# Finding a crystal with a chosen density among crystals of space group R-3c

The target is a density of 5.278 g/cm³, within 0.300 g/cm³, among 12 crystals of space group R-3c. Calculations with PBE in SIESTA 5.4.2 were done for one candidate at a time. For each candidate, the known mean atomic mass is shown in the table below.

```
candidate  mean atomic mass (u)
NaNO3                     17.00
LiOsO3                    49.03
Al2Te3                    87.35
CuAu2Sn3                 135.60
TaAgO3                    67.36
Cs4PbBr6                 110.75
Au2PdSn3                 142.75
K6Br4O                    51.84
AlBO3                     17.16
TiBiO3                    60.97
YAlO3                     32.78
Ba4PtO6                   76.40
```

Previous results indicate that, for crystals of space group R-3c, those with a higher mean atomic mass tend to have a higher density as well. I used this to select the candidates. I began with LiOsO3, which gives 8.094 g/cm³. Since the result is too high, I moved to NaNO3, whose mean atomic mass is lower at 17.00 u, and this gives 2.151 g/cm³. The last two results give a linear estimate of about 33.85 u for the mean atomic mass. Among those left, YAlO3 comes nearest at 32.78 u, and its result is 5.220 g/cm³. The result is within the tolerance of the target, which means this is the crystal being looked for. The search took three runs.